Aim: to find which of 9 crystals of three elements has an effective electron mass of 0.240 mₑ, within 0.020 mₑ. The effective electron mass is calculated with GLLB-SC in GPAW, one candidate at a time. Structural relaxation preceded these calculations and was done with PBE.

Earlier calculations give the following values of minimum direct gap for the candidates.

| candidate | minimum direct gap (eV) |
|---|---|
| Mg3Te2Se (P3m1) | 3.78 |
| MgZnSe2 (P3m1) | 2.78 |
| HfSi7C8 (P3m1) | 1.99 |
| AlIn4P5 (Imm2) | 1.79 |
| CaCdF4 (Pmmn) | 7.73 |
| PtSn3S8 (R-3m) | 2.02 |
| HfPb3F10 (Pmmm) | 6.13 |
| Ba3TiO5 (I4/mcm) | 5.46 |
| Tl3BrF2 (P-6m2) | 3.94 |

For crystals of three elements, previous results show that the effective electron mass is mostly larger where the minimum direct gap is larger. The next candidate is chosen with this in mind.

Tl3BrF2 is calculated first, giving an effective electron mass of 0.504 mₑ.

The result exceeds the target. The next candidate therefore has a smaller minimum direct gap: MgZnSe2 (2.78 eV), which gives 0.162 mₑ.

The result falls short of the target. The next candidate therefore has a larger minimum direct gap: Mg3Te2Se (3.78 eV), which gives 0.238 mₑ.

That identifies the crystal in question, and the search stops here.